# Search over biaxial strain in the (001) plane for a target minimum direct gap of NaV4SbO12 (P-1)

The question is which biaxial strain in the (001) plane brings the minimum direct gap of NaV4SbO12 (P-1) to 1.57 eV within 0.01 eV. It is answered by runs with PBEsol in Quantum ESPRESSO. The available settings are limited to 0, +1, +2 and +3 %.

The first run, at 0 %, gives 1.53 eV. The first run used an end setting. Its result is too low. So the remaining candidates all lie on one side. The run at +1 % comes next. It yields 1.57 eV. This meets the target of 1.57 eV. The search took two runs.